## Finding the pressure that gives HfTiS2O2 (Cmmm) a target density

The task is to find the pressure that gives HfTiS2O2 (Cmmm) a density of 6.014 g/cm³, to within 0.030 g/cm³. The runs use MACE-MPA-0 in MACE 0.3.16. Calculations are available only at the following settings: 0, 4, 8, 12 and 16 GPa.

At 16 GPa, the result is 6.305 g/cm³.
So far the result is too high. It is known that pressure raises the density. The search therefore continues with 8 GPa and obtains 6.030 g/cm³.
This lies within the tolerance of the target, so the search ends after two runs.